The task is to find the biaxial strain in the (0001) plane at which Hf2S (P6_3/mmc) has a volume per atom of 19.139 Å³, within 0.040 Å³, using PBE in VASP. Calculations are available only at the following settings: -2.4, -1.6, -0.8 and 0 %.

At −1.6 %, the first run yields 19.060 Å³. The value so far is too low. Since stretching a crystal usually gives it more volume, the next run uses 0 %, which gives 19.464 Å³. The runs at −1.6 % and 0 % lie on either side of the target. At −0.8 %, in between, the value is 19.263 Å³. Neither −1.6 % nor −0.8 % gives a result within the tolerance, although the target of 19.139 Å³ lies between their results and no setting exists between them. The closer of the two is −1.6 %, with 19.060 Å³. Linear interpolation puts the target near −1.29 %.